# Search among films with (110) faces for a given ionisation energy

This search covers 14 films with (110) faces. It seeks an ionisation energy of 7.265 eV (tolerance 0.080 eV) and calculates it with HSEsol in VASP 6.6.1 for one candidate at a time. Structures were relaxed beforehand with PBEsol. The table lists the band gap of every candidate, taken from earlier calculations.

| candidate | crystal structure | film | band gap (eV) |
|---|---|---|---|
| LaTaN2O(110) | Fmmm | 11.2 Å | 2.11 |
| Pb2SeS(110) | P4/mmm | 12.0 Å | 1.38 |
| ScInN2(110) | P4/mmm | 9.1 Å | 0.94 |
| GaAs(110) | zinc blende | 4.0 Å | 2.22 |
| InCuSe2(110) | I-42d | 8.2 Å | 1.53 |
| CdGeAs2(110) | – | 8 Å, As at the surface | 1.14 |
| Zn5Se2S3(110) | – | 10 Å, Se at the surface | 3.18 |
| ScAlN2(110) | P4/mmm | 6.4 Å | 2.35 |
| InP(110) | zinc blende | 12.5 Å | 1.79 |
| NaCl(110) | rock salt | 9.9 Å | 5.58 |
| Ga2BiAs(110) | – | 9 Å, As at the surface | 0.44 |
| ZnSe(110) | zinc blende | 10.0 Å | 2.83 |
| AlN(110) | rock salt | 8.6 Å | 2.19 |
| ZnSnSb2(110) | I-42d | 4.4 Å | 0.99 |

Guide for films with (110) faces, from earlier results: a larger band gap mostly comes with a higher ionisation energy.

The first candidate is ScAlN2(110). Its ionisation energy comes out at 4.305 eV. That is too low, so a crystal with a larger band gap is next: NaCl(110), at 5.58 eV. It gives 7.211 eV. This crystal is the one looked for, found after two runs.